How thickness of a film with (110) faces controls the electron affinity of LiH (rock salt)

We look for the thickness of a film with (110) faces that gives LiH (rock salt) an electron affinity of 1.21 eV, to within 0.01 eV. Each run is a PBE calculation in ABINIT. For this search, the available settings are 5.7, 8.5, 11.4 and 14.2 Å. Values in between cannot be calculated.

At 14.2 Å, the first run gives 1.38 eV.

Because the first run sat at the end of the range and came out too high, only one side can be searched. 8.5 Å is tried next. It yields 1.21 eV.

This is within the tolerance. The search ends.